The aim is to find the biaxial strain in the (001) plane at which the minimum direct gap of Li2TaNbO6 (I4mm) equals 2.05 eV, within a tolerance of 0.01 eV. The calculations use MS2 in VASP. The set of settings at which calculations were possible is limited to -0.75, 0, +0.75 and +1.5 %.

At 0 %, the initial run yields 2.12 eV. The value lies above the target. To establish the direction in which to proceed, a second run is made at -0.75 %, with the result 2.21 eV. A straight line through the preceding two runs meets the target at approximately +0.58 %. Since +0.75 % is the nearest setting available, the calculation is made there, giving 2.05 eV. With this result inside the tolerance, the search is complete after three runs.

The following table gathers the runs described in this section, listed in the order in which they were performed.

\begin{tabular}{lr}
\hline
strain (\%) & minimum direct gap (eV) \\
\hline
0 & 2.12 \\
-0.75 & 2.21 \\
0.75 & 2.05 \\
\hline
\end{tabular}